The aim is to find the share of Ge replaced by Si for which Ge (diamond) has a density of 4.26 g/cm³, to within 0.10 g/cm³. Calculations with PET-MAD-S 1.6, carried out in UPET 0.3.1, serve this purpose. Calculations can be performed only at the following settings: 0, 37.5, 50, 87.5 and 100 %.

The first run, at 0 %, gives 5.24 g/cm³.

At the limit of the range the value obtained was higher than required. The search therefore moves inward to 37.5 %, for which the calculation gives 4.27 g/cm³.

At 37.5 %, the calculation gives 4.27 g/cm³, which meets the target. This completes the search after two runs.